## A search among crystals of three elements for a wanted shear modulus

We seek, among 14 crystals of three elements, a crystal with a shear modulus of 151.51 GPa. A deviation of 6.00 GPa is accepted. Each candidate is calculated separately with PET-OMAD-S, using UPET.

Each candidate's volume per atom is available from earlier calculations. These values appear in the table that follows.

```
candidate	volume per atom (Å³)
HfPdSi (Pnma)	15.774
Ta5Sb2As2 (C2/m)	19.129
CuGe2As3 (Cc)	21.817
SrZrO3 (cubic perovskite)	14.067
Nb3CN2 (P6_322)	10.582
CaMg2Sb2 (P-3m1)	27.690
KHF2 (I4/mcm)	13.362
VWSi4 (Cmmm)	12.984
Al3Cu3Ir2 (P-6m2)	14.302
Mg6TeSe5 (R3)	27.242
NbVC2 (C2/m)	9.923
SiSn2Pb (P3m1)	32.104
Y3PbS4 (Pm-3m)	21.688
ZnGeP2 (I-42d)	19.700
```

Earlier results suggest a rule that holds for crystals of three elements. Where the volume per atom is larger, the shear modulus is mostly lower. We follow this rule in choosing candidates.

1. The first candidate is CuGe2As3. Its shear modulus comes out as 31.46 GPa.
2. The value is too low. A smaller volume per atom is called for, so NbVC2 comes next (9.923 Å³). The result is 156.66 GPa.

The search is complete after two runs. This is the crystal sought.